### Adjusting the pressure to obtain a chosen mean nearest-neighbour distance for Cu6PtIr3 (P-6m2)

At which pressure does the mean nearest-neighbour distance of Cu6PtIr3 (P-6m2) come to 2.5509 Å, within 0.0020 Å? This is determined here by calculations with PBEsol, carried out in the unnamed plane-wave code. Runs can be performed at 0, 2, 4, 6 and 8 GPa, and at no settings in between.

Starting from 0 GPa, the first result is 2.5598 Å. At this point the result is too high. It is known that pressure usually brings the atoms closer together. This points the search toward 4 GPa, where the value is 2.5417 Å. A linear estimate from the last two results places the target near 2.0 GPa, so the next run is at 2 GPa, the closest available setting. It yields 2.5505 Å. This meets the target of 2.5509 Å within the tolerance, so the search stops after three runs.